Target: an ionisation energy of 4.9 eV, within 0.1 eV, among 11 films with (11-20) faces that contain phosphorus. Method: PBE in GPAW 26.7.0, one candidate per run. The table below summarises the mean nearest-neighbour distance for each candidate, taken from earlier calculations.

```json
[
  {"candidate": "ZnSnAsP(11-20)", "crystal structure": "R3m", "film": "8.3 Å", "mean nearest-neighbour distance (Å)": 2.47},
  {"candidate": "BaAl2P2(11-20)", "crystal structure": "P6_3/mmc", "film": "4.0 Å", "mean nearest-neighbour distance (Å)": 2.48},
  {"candidate": "Al2AsP(11-20)", "crystal structure": "P3m1", "film": "7.9 Å", "mean nearest-neighbour distance (Å)": 2.37},
  {"candidate": "AlIn2P3(11-20)", "crystal structure": "P3m1", "film": "8.2 Å", "mean nearest-neighbour distance (Å)": 2.45},
  {"candidate": "K4BeAsP(11-20)", "crystal structure": "R3m", "film": "5.7 Å", "mean nearest-neighbour distance (Å)": 2.63},
  {"candidate": "AlInSbP(11-20)", "crystal structure": "P3m1", "film": "8.5 Å", "mean nearest-neighbour distance (Å)": 2.51},
  {"candidate": "Al3AsP2(11-20)", "crystal structure": "P3m1", "film": "7.9 Å", "mean nearest-neighbour distance (Å)": 2.37},
  {"candidate": "CaCd2P2(11-20)", "crystal structure": "P-3m1", "film": "8.6 Å", "mean nearest-neighbour distance (Å)": 2.67},
  {"candidate": "AlInAsP(11-20)", "crystal structure": "R3m", "film": "8.2 Å", "mean nearest-neighbour distance (Å)": 2.45},
  {"candidate": "Al2InP3(11-20)", "crystal structure": "P3m1", "film": "6.0 Å", "mean nearest-neighbour distance (Å)": 2.39},
  {"candidate": "Al2GaP3(11-20)", "crystal structure": "P3m1", "film": "3.9 Å", "mean nearest-neighbour distance (Å)": 2.31}
]
```

For films with (11-20) faces that contain phosphorus, earlier results suggest that the mean nearest-neighbour distance and the ionisation energy mostly move in opposite directions. Candidates with a larger mean nearest-neighbour distance are therefore expected to have a lower ionisation energy. Candidate 1 is Al2InP3(11-20), giving 5.5 eV. The value is too high. We move to a larger mean nearest-neighbour distance and take AlIn2P3(11-20) (2.45 Å), which gives 5.4 eV. The value is too high, so the search turns to a larger mean nearest-neighbour distance: AlInSbP(11-20), at 2.51 Å, gives 4.9 eV. With this the search is complete. This crystal meets the target of 4.9 eV within the tolerance.